## ZnHgBr4 (single layer): finding the biaxial strain in its plane that gives the wanted ionisation energy

Target: an ionisation energy of 7.572 eV for ZnHgBr4 (single layer), within 0.010 eV. To get there, the biaxial strain in its plane is changed and each run is calculated in GPAW with HSE06@PBE. Structures used here were first relaxed at the PBEsol level. We can set up runs at 0, +1.2, +2.4 and +3.6 % and at no other setting.

Beginning with 0 %, the value comes out at 7.492 eV. With the first run at the end of the range and the result too low, the search can only go one way. +2.4 % comes next and gives 7.641 eV. Straight-line estimate: +1.3 %. The run at +1.2 %, nearest to it, yields 7.569 eV. That is within the tolerance of the target, so the search stops here.

Each run from the steps above appears here in sequence.

| strain (%) | ionisation energy (eV) |
|---|---|
| 0 | 7.492 |
| 2.4 | 7.641 |
| 1.2 | 7.569 |